Selecting from crystals of three elements by formation energy

Target formation energy -2.0410 eV/atom, tolerance 0.0700 eV/atom, among 11 crystals of three elements. Calculations one candidate at a time, SevenNet-l3i5 in SevenNet 0.13.0.

The table gives the known mean atomic mass of each candidate.

```
candidate,structure,mean atomic mass (u)
SrNi2Ge2,I4/mmm,70.1
In2AuSn2,C222,132.8
Al10WMo,P312,45.8
Ag3AsO4,P-43n,57.8
SnSiO4,P2,35.1
Zr2N2O,I4/mmm,45.3
AuPtSi2,P2_1/m,112.1
Y2Sc3N5,R-3m,38.3
TaNbCo6,P-6m2,78.4
Ti3GaO6,R3,30.9
Al4Ni3Pt,P4/mmm,59.9
```

For crystals of three elements, mean atomic mass and formation energy have mostly risen together in earlier results: a higher mean atomic mass, a higher formation energy. Candidates are picked accordingly.

For Ag3AsO4, calculated first, the result is -0.6242 eV/atom.

A lower mean atomic mass should lower the result. Candidate Ti3GaO6 (30.9 u) gives -2.5861 eV/atom.

The last two results, joined by a straight line, place the target near a mean atomic mass of 38.4 u. Of the remaining candidates, Y2Sc3N5 (38.3 u) is closest. Result -1.8155 eV/atom.

A straight line through the last two results puts the target at a mean atomic mass of about 36.1 u. Nearest among those left: SnSiO4 (35.1 u), giving -2.0296 eV/atom.

This crystal is the one sought. Search complete.